Among 10 crystals of three elements, one with a mean nearest-neighbour distance of 3.213 Å, within 0.040 Å, was to be found. Candidates were calculated one at a time with MACE-MPA-0 in MACE 0.3.16. The candidates are listed below together with their mean atomic mass, known from before.

| candidate | structure | mean atomic mass (u) |
|---|---|---|
| InAu2Pd | P3m1 | 153.79 |
| Ga3SbP2 | Imm2 | 65.48 |
| Cu2GeO4 | I-42m | 37.67 |
| MnFe2Ni9 | P-3m1 | 57.91 |
| MgSnN2 | Ima2 | 42.76 |
| Sc2InN3 | I4/mmm | 41.13 |
| CsTiBr3 | P6_3/mmc | 84.10 |
| Al3SbAs2 | P3m1 | 58.76 |
| Sn3PbTe4 | Pm-3m | 134.22 |
| La4Se3O3 | P2/m | 84.05 |

In the search, use was made of earlier results for crystals of three elements, which show that a larger mean nearest-neighbour distance is mostly found together with a higher mean atomic mass.

The first calculation was done for CsTiBr3 and gave a mean nearest-neighbour distance of 2.941 Å. Too low a result was obtained, and the next candidate, Sn3PbTe4, was picked for its higher mean atomic mass of 134.22 u. Its result is 3.222 Å. The target of 3.213 Å is met within the tolerance, so this crystal is the one that was sought.